Find the strain along [010] under uniaxial stress for which the volume per atom of Sr2HfTiO6 (Pmm2) is 13.27 Å³, to within 0.01 Å³. The volume per atom comes from SevenNet-l3i5+D3(BJ) calculations in SevenNet. The available settings are -1, 0, +1 and +2 %. There are no runs at any other setting.

At 0 %, the result is 13.14 Å³.

We know that stretching a crystal usually gives it more volume. With the current value too low, that points to +1 %, and the run there gives 13.20 Å³.

A linear estimate from the last two runs gives about +2.2 %. The closest available setting is +2 %, and it gives 13.27 Å³.

This lies within the tolerance of the target, and the search is done.